The question addressed here is which of 10 point defects in crystals that contain silicon reaches a defect formation energy of 1.93 eV, with a tolerance of 0.10 eV. It is answered by calculating the defect formation energy with PBE in GPAW 26.7.0, candidate by candidate.

Previous calculations give the following values of the maximum shift of a host atom for the candidates.

| candidate | crystal structure | defect | max. shift of a host atom (Å) |
|---|---|---|---|
| Si7Sn | P-4m2 | Sn-on-Si antisite (site 1 of 4), cell of 32 atoms | 0.182 |
| SiGe3 | P3m1 | Cu interstitial, cell of 37 atoms | 0.032 |
| Si13Ge3 | R3m | Si vacancy (site 3 of 5), cell of 31 atoms | 0.876 |
| VWSi2C4 | P3m1 | C vacancy (next to 3 Si and 1 V), cell of 31 atoms | 0.267 |
| Si2GeSn | P3m1 | Ge-on-Si antisite (next to 1 Ge and 3 Si), cell of 36 atoms | 0.051 |
| La2SiGe | Amm2 | La vacancy (15-fold site), cell of 31 atoms | 0.150 |
| Si6Ge5C | Pmm2 | C-on-Si antisite (site 4 of 4), cell of 48 atoms | 0.311 |
| WSiC2 | P6_3mc | Si-on-C antisite (next to 3 Si and 1 W), cell of 32 atoms | 0.580 |
| ZrHfSi2O8 | I-4 | Si vacancy (site 1 of 2), cell of 23 atoms | 0.223 |
| Si3Sn | R3m | Si-on-Sn antisite, cell of 28 atoms | 0.181 |

Among point defects in crystals that contain silicon, earlier results indicate that a larger maximum shift of a host atom mostly goes with a higher defect formation energy. The choice of candidates follows this trend. For the first candidate, the Ge-on-Si antisite in Si2GeSn, the calculation yields −0.09 eV. Too low. The search turns to the Si-on-Sn antisite in Si3Sn, whose maximum shift of a host atom of 0.181 Å is larger, and finds 0.08 eV. This lies below the target. With its larger maximum shift of a host atom of 0.311 Å, the C-on-Si antisite in Si6Ge5C is calculated next and gives 1.88 eV. With this result inside the tolerance, the crystal sought has been found after three runs.